Calculations with HSE06 in the unnamed code are used to find the biaxial strain in the (110) plane that brings the mean nearest-neighbour distance of ZnGeP2 (I-42d) to 2.3510 Å, within 0.0010 Å. Calculations can be done at -1, -0.5, 0, +0.5 and +1 % and at no other setting.

The first run, at -1 %, gives 2.3288 Å. It is known that stretching a crystal usually moves its atoms apart. With the current value too low, the search continues at -0.5 %, which yields 2.3364 Å. The last two runs, joined by a straight line, point to about +0.46 %. At +0.5 %, the nearest setting available, the result is 2.3473 Å. By a linear estimate from the last two runs, the target lies at about +0.84 %. The next run is at +1 %, the nearest available setting, and gives 2.3504 Å. This is within the tolerance, and the search ends.